### Worked exercise: finding the thickness of a hydrogen-capped film with (0001) faces that gives Si (P6_3/mmc) a chosen minimum direct gap

Problem: at which thickness of a hydrogen-capped film with (0001) faces does the minimum direct gap of Si (P6_3/mmc) reach 1.18 eV, within 0.01 eV? We answer this with calculations using PBE in CP2K. Runs are possible only at the settings 9.5, 12.7, 15.9 and 19.1 Å.

A first calculation at 15.9 Å yields 1.22 eV. This is too high. One run alone does not tell us which way to go, so we try 19.1 Å. It gives 1.17 eV. The result agrees with the target 1.18 eV within the tolerance. We stop after two runs.